The aim is to find the strain along [010] under uniaxial stress at which the volume per atom of WMo3 (Cmmm) reaches 15.360 Å³, within 0.010 Å³. Calculations with PET-OMAD-S in UPET 0.3.1 answer this. The set of possible settings was limited to -4.5, -3, -1.5 and 0 %.

Run one is at 0 %, with a result of 15.432 Å³.

The value obtained so far is too high. Since stretching a crystal usually gives it more volume, the search moves to -1.5 %. This run gives 15.361 Å³.

With 15.361 Å³ at -1.5 %, the target is met. Two runs were needed in all.